## Matching a wanted mean nearest-neighbour distance among crystals of space group Cm

The question is which of 11 crystals of space group Cm has a mean nearest-neighbour distance of 2.429 Å, within 0.020 Å. The mean nearest-neighbour distance is calculated with r2SCAN in VASP, for one candidate at a time. The mean atomic mass is already known for all candidates. It is given in the table below.

| candidate | mean atomic mass (u) |
|---|---|
| B6AsP5 | 24.6 |
| Sn2Bi2Se5 | 116.7 |
| ScAl2InSe6 | 68.8 |
| Si5GePbC5 | 40.0 |
| Al5Cu3Ag2 | 54.1 |
| ScGa3O6 | 35.0 |
| Mg2ZrHfTi2O10 | 35.9 |
| Si3Ge4Pb | 72.7 |
| Si4Ge4Sn3Pb | 80.5 |
| Ga2SbAs2P | 73.7 |
| AlBN2 | 16.5 |

The choice is guided by earlier results. For crystals of space group Cm, those with a higher mean atomic mass mostly show a larger mean nearest-neighbour distance. The first calculation is for ScGa3O6. Its mean nearest-neighbour distance is 1.922 Å. This falls short of the target. The next crystal, Ga2SbAs2P, has a higher mean atomic mass of 73.7 u. Its result is 2.416 Å. This is the crystal that was looked for. The search ends here.